The aim is to find, among 11 crystals that contain erbium, a crystal whose density is 8.905 g/cm³ within 0.300 g/cm³. We use r2SCAN in the unnamed code and calculate one candidate at a time.

For guidance, the table below gives the known mean atomic mass of each candidate.

```
candidate              mean atomic mass (u)
KErH2 (P-3m1)                          52.1
ErZrC2 (R-3m)                          70.6
ErTaC2 (R-3m)                          93.1
RbErO2 (R-3m)                          71.2
ErRh3C (Pm-3m)                         97.6
ErNiSb (half-Heusler)                 115.9
ErNbInC (P6_3mc)                       96.7
ErNbC2 (R-3m)                          71.0
KErZnH6 (P3m1)                         30.9
ErAl2 (cubic Laves)                    73.7
ErVC2 (R-3m)                           60.6
```

Earlier results for crystals that contain erbium show that those with a higher mean atomic mass mostly have a higher density. This guides the choice of candidates.

For KErH2, the first candidate, the density is 4.326 g/cm³.

We need a higher value, so we choose ErNbInC with its higher mean atomic mass of 96.7 u. It gives 8.831 g/cm³.

This is the crystal we were after, which ends the search after two runs.